Finding the pressure that gives MgGeN2 (R3m) the wanted lattice parameter c

This entry tracks the search for the pressure that brings the lattice parameter c of MgGeN2 (R3m) to 15.9745 Å, within 0.0200 Å, using PBE calculations in VASP. Keep in mind that results exist only at 0, 5, 10 and 15 GPa.

The search begins at 5 GPa, with a result of 16.1189 Å. The value so far is too high. Since pressure usually shortens the lattice parameters, the next setting to try is 15 GPa, which gives 15.8294 Å. A linear estimate from the last two runs points to about 10.0 GPa. We use 10 GPa, the closest setting available, and get 15.9638 Å. This is close enough to the target of 15.9745 Å, and the search ends after three runs.